Among 10 crystals of space group I4mm, we look for one whose volume per atom is 14.165 Å³, to within 0.300 Å³. Each candidate is calculated in turn with PBE, using VASP 6.6.1. Before any calculation, we have the mean atomic mass of each candidate, as listed below.

```
candidate   mean atomic mass (u)
CaLaInO4                      51
LaLuMgO4                      57
SrLaInO4                      58
La3PrCl4O4                    64
Ti2GePbO6                     47
CaLaGaO4                      45
ScBiSO2                       64
BaLaInO4                      65
PdWSi                        106
BePb4Se4S                    119
```

The choice is guided by what earlier results show for crystals of space group I4mm: a higher mean atomic mass usually comes with a larger volume per atom. For SrLaInO4, the first candidate, the calculation gives a volume per atom of 15.729 Å³. To bring the value down, we move to a lower mean atomic mass and take CaLaInO4, at 51 u. The calculation gives 15.243 Å³. The result lies above the target. We therefore turn to a crystal with a lower mean atomic mass, namely CaLaGaO4 (45 u), and obtain 13.112 Å³. The two latest results, taken on a straight line, point to a mean atomic mass of roughly 48 u. We choose Ti2GePbO6, whose mean atomic mass of 47 u is the nearest remaining, and obtain 13.966 Å³. This crystal is therefore the one we were looking for.